Which of 10 crystals of space group Imm2 that contain sulfur has a band gap of 1.560 eV, to within 0.060 eV? To answer this, the band gap is calculated for one candidate at a time, with PBE in FLEUR. All structures had first been relaxed with PBEsol, and the calculations were then done on them. The candidates, with their known mean atomic mass, are listed in the following table.

| candidate | mean atomic mass (u) |
|---|---|
| Nb2P2SeS | 59.80 |
| MgHg2Te2S | 118.79 |
| Mg3Se2S | 43.82 |
| Cd2HgS3 | 86.93 |
| ZnHg2Te2S | 125.64 |
| Zn3Se2S | 64.36 |
| ZnCd2SeS2 | 72.22 |
| ZrHfSi2SeS | 72.82 |
| CdHg2Te2S | 133.47 |
| ZnCdHgS3 | 79.09 |

The choice is guided by earlier results for crystals of space group Imm2 that contain sulfur, in which those with a higher mean atomic mass mostly have a smaller band gap.

1. The search begins with ZnCdHgS3, for which the calculation gives 0.710 eV.
2. That is too low, so the next candidate is a crystal with a lower mean atomic mass: Mg3Se2S, whose mean atomic mass is 43.82 u. It gives 2.758 eV.
3. The last two results, taken on a straight line, point to a mean atomic mass of about 64.45 u. We therefore take Zn3Se2S, whose mean atomic mass of 64.36 u is nearest, and obtain 1.557 eV.

This is the crystal that was sought, so the search stops after three runs.